Goal: find the strain along [010] under uniaxial stress at which the uniaxial stress of Si5GeN8 (Pm) equals −13.457 GPa to within 1.000 GPa. Method: PET-OMAD-S calculations in UPET. Only the following settings can be used in a run: -3, -1.5, +1.5 and +3 %.

The first run, at −1.5 %, gives −6.848 GPa.

The next run uses −3 % and gives −14.147 GPa. This choice follows from two facts: the value so far is too high, and more stretching needs more tensile stress. This result is within the tolerance, and the search ends after two runs.